This page follows a search among 11 crystals of space group R3m for a Debye temperature of 328.2 K, within 10.0 K. Each candidate gets its own MACE-MPA-0 calculation in MACE 0.3.16. Earlier calculations give the mean nearest-neighbour distance for every candidate, as the following table shows.

| candidate | mean nearest-neighbour distance (Å) |
|---|---|
| Li2Ag | 2.8119 |
| LaYCO | 2.5341 |
| ScZnInO4 | 2.0571 |
| VGaC2 | 1.9185 |
| ZrMoSiN | 2.2894 |
| Al8P7N | 2.2863 |
| TaVSiC | 2.2226 |
| Al3Ga5As4P4 | 2.4187 |
| TiSbO3 | 2.0166 |
| Hf4NiPt3Ge4 | 2.6008 |
| AlAgSeS | 2.3422 |

Earlier results for crystals of space group R3m show that those with a larger mean nearest-neighbour distance mostly have a lower Debye temperature. We use this to guide the choice.

We begin with VGaC2 and obtain a Debye temperature of 505.3 K. This is too high, so we move to a crystal with a larger mean nearest-neighbour distance: AlAgSeS, with 2.3422 Å. It gives 182.4 K. From the last two points, a straight line gave about 2.1509 Å for the mean nearest-neighbour distance at the target. TaVSiC, with 2.2226 Å, was nearest among those left and gave 333.0 K. That makes this crystal the one we want, and we stop here.